# Searching films with (100) faces for a given ionisation energy

Problem: 13 films with (100) faces are candidates for an ionisation energy of 5.50 eV, within 0.10 eV. We calculate them one by one with PBEsol in GPAW.

Start from band gap, known for each candidate from earlier calculations.

```
candidate          crystal structure                    film  band gap (eV)
Ge5Sn(100)                     I-4m2         8.2 Å, H-capped            0.6
SiGeSn2O8(100)                  Cmm2                   9.6 Å            0.9
CuAgS(100)                      Cmcm                   5.9 Å            1.6
LaTaSi2O8(100)                 I-4m2                   3.4 Å            1.8
CdSO4(100)                    Pmn2_1                   6.5 Å            3.0
BaTa2O6(100)                    Pbam                   9.1 Å            2.7
ZrTiO4(100)                     Pmma                   7.8 Å            2.4
AlGaAg2As2I2(100)                 C2                  15.3 Å            0.6
SnO2(100)                     rutile                   7.1 Å            1.7
YPO4(100)                          –  10 Å, O at the surface            5.0
Pb6TeSe2S3(100)                 C2/m                  19.2 Å            0.1
Cu2GeSe2S(100)                Cmc2_1                  11.5 Å            0.5
InAlN2(100)                   Pna2_1                   5.7 Å            1.3
```

Earlier results for films with (100) faces show that a larger band gap mostly goes with a higher ionisation energy. This guides the choice.

The first candidate is BaTa2O6(100), with an ionisation energy of 5.87 eV. This is too high, so a crystal with a smaller band gap comes next: ZrTiO4(100), with a band gap of 2.4 eV. It gives 6.72 eV. Against the rule of thumb, ZrTiO4(100) lands further from the target. Clearly band gap alone does not decide, and we continue. To bring the value down, we choose a smaller band gap. InAlN2(100) has 1.3 eV and gives 5.49 eV. InAlN2(100) gives 5.49 eV, close enough to 5.50 eV. Three runs were needed.